Goal: among 15 crystals of space group F-43m, find one with a Debye temperature of 455 K within 10 K. The Debye temperature is computed with PET-OMat-S in UPET for one candidate after another.

Earlier calculations give the volume per atom for each candidate, as follows.

```
candidate	volume per atom (Å³)
BaSrTaAlO6	12.6
GdMgFe4	15.0
YMgCdAu	21.8
CaCr4CoO8	11.6
Li2CuSb	15.9
ZrAg5	18.8
TiTaIrMo	15.9
YHfFe4	14.8
Li2AlGaGe2	18.2
Li2InNi	14.8
ZrHfNb4	20.2
MnAl4HgSe8	23.1
TiNi4Mo	12.4
TiMnAlPt	13.7
TiMnRhGe	13.4
```

Earlier results for crystals of space group F-43m show that those with a larger volume per atom mostly have a lower Debye temperature. This relation guides the choice among the candidates. Starting with BaSrTaAlO6, I obtain a Debye temperature of 532 K. Above the target, so next comes YHfFe4, whose volume per atom is larger at 14.8 Å³. It gives 321 K. The straight line through the last two results meets the target near a volume per atom of 13.4 Å³, so I ran TiMnRhGe, whose volume per atom of 13.4 Å³ is the closest left. It gives 482 K. From the last two runs, a straight line reaches the target at a volume per atom of about 13.6 Å³. I took TiMnAlPt (13.7 Å³), the nearest one left, and got 450 K. That matches the target of 455 K, and the search ends after four runs.